Selecting from crystals of space group I4_1/amd by density

Which of 10 crystals of space group I4_1/amd has a density of 6.3 g/cm³, within 0.3 g/cm³? We calculate the density with PBE in the unnamed code, one candidate at a time. For every candidate, the mean atomic mass is known in advance:

```
candidate  mean atomic mass (u)
HfO2                         70
Be2P                         16
Pd                          106
Sb                          122
Zr                           91
ScAlN2                       25
Y                            89
Re                          186
Mo                           96
Zn                           65
```

In crystals of space group I4_1/amd, a higher mean atomic mass usually comes with a higher density, according to earlier results. The search relies on this.

1. The candidate Pd goes first and gives 10.5 g/cm³.
2. Since the value is too high, we choose HfO2, whose mean atomic mass is lower at 70 u. Its result is 8.1 g/cm³.
3. By a straight line through the last two results, the target lies near a mean atomic mass of 43 u. Closest among those left is ScAlN2 with 25 u, and it gives 4.1 g/cm³.
4. The linear estimate from the last two results is a mean atomic mass of about 50 u. The nearest remaining candidate is Zn, at 65 u, which gives 6.3 g/cm³.

This crystal meets the target of 6.3 g/cm³. The search ends after four runs.